## Crystals that contain lead with a specified mean nearest-neighbour distance

Which of the 9 crystals that contain lead has a mean nearest-neighbour distance of 3.017 Å, to within 0.030 Å? Calculations with r2SCAN in VASP 6.6.1 answer this, taking one candidate at a time. The following table gives the known mean atomic mass of all candidates.

| candidate | mean atomic mass (u) |
|---|---|
| PbS (CsCl type) | 120 |
| TiNbPb2O6 (P4/mmm) | 65 |
| Ag2SnPbS4 (C2/m) | 84 |
| Pb4TeSe2S (I4/mmm) | 143 |
| ZnAg2PbS4 (I-42m) | 77 |
| Ni3Pb (Cu3Au type) | 96 |
| Cd3Pb3Se4S2 (P4mm) | 112 |
| CuSn2Pb2 (Ccc2) | 143 |
| Ba2ZrPbO6 (P4/mmm) | 67 |

In earlier results for crystals that contain lead, the mean nearest-neighbour distance mostly rises with the mean atomic mass: a higher mean atomic mass goes with a larger mean nearest-neighbour distance. The candidates are chosen accordingly.

Calculation begins with Ba2ZrPbO6, which gives 2.279 Å. The value is below the target, which calls for a higher mean atomic mass. Pb4TeSe2S, at 143 u, gives 3.037 Å. The tolerance is met, and this crystal is the one looked for. The search took two runs.